The question for Be (hcp) is at which pressure its Drude plasma energy reaches 5.80 eV, within 0.01 eV. We answer it with PBEsol calculations in VASP. The setup allows runs at 0, 2.5, 5 and 10 GPa only, and nothing in between.

At 0 GPa, the starting point, the result is 5.67 eV.

The first run already used the setting at the end of the range, and its value came out too low. Only settings on one side remain, so the next run used 5 GPa, which gave 5.75 eV.

The last two runs define a straight line that crosses the target at about 8.1 GPa. At 10 GPa, the closest setting we can use, the result is 5.80 eV.

This lies close enough to the target value of 5.80 eV, so no further runs are needed.